### Search over biaxial strain in the (001) plane for a chosen minimum direct gap of Si3GeO8 (C2)

The question is which biaxial strain in the (001) plane brings the minimum direct gap of Si3GeO8 (C2) to 5.040 eV, within 0.004 eV. Each run uses revPBE in Quantum ESPRESSO. Structural relaxation used a different method, PBEsol. The search is limited to runs at -1.6, -0.8, 0, +0.8 and +1.6 %.

The first run, at 0 %, gives 5.020 eV. This is below the target. To find the direction, a second run follows at +0.8 %, giving 4.997 eV. The last two runs, joined by a straight line, point to about −0.70 %. −0.8 % is the closest available and gives 5.039 eV. The result lies within tolerance, and the search is complete after three runs.